# Locating a target substitution energy among indium-doped crystals

The question is which of 9 indium-doped crystals has a substitution energy of 6.742 eV, within 0.300 eV. The substitution energy is calculated for one candidate at a time with PBEsol in the unnamed plane-wave code.

Listed below is the distance to the site's neighbours of every candidate, as obtained in earlier calculations.

\begin{tabular}{lrrr}
\hline
candidate & crystal structure & defect & mean distance to neighbours (Å) \\
\hline
Sc4Ge3 & I-43d & In-doped, cell of 28 atoms & 2.9334 \\
MnAl12 & Im-3 & In-doped, cell of 26 atoms & 2.8523 \\
SiGe3O8 & C2 & In-doped, cell of 48 atoms & 2.0205 \\
MgZnSi2O6 & R3 & In-doped, cell of 40 atoms & 2.0911 \\
Zr3GeO8 & Cmmm & In-doped, cell of 48 atoms & 2.1613 \\
Y3SnC & Pm-3m & In-doped, cell of 40 atoms & 3.4183 \\
TiTaSi4 & F222 & In-doped, cell of 36 atoms & 2.7517 \\
Si3Ge4 & Imm2 & In-doped, cell of 28 atoms & 2.5844 \\
CdAs2 & I4\_122 & In-doped, cell of 24 atoms & 2.7936 \\
\hline
\end{tabular}

Earlier results for indium-doped crystals show that those with a larger distance to the site's neighbours mostly have a lower substitution energy, and this guides the choice. The first candidate is In-doped Y3SnC, with a substitution energy of 0.516 eV. The value lies below the target, so the search turns to a smaller distance to the site's neighbours and takes In-doped Zr3GeO8, at 2.1613 Å. This gives 6.893 eV. Its value matches the target of 6.742 eV within the tolerance, so the search ends here.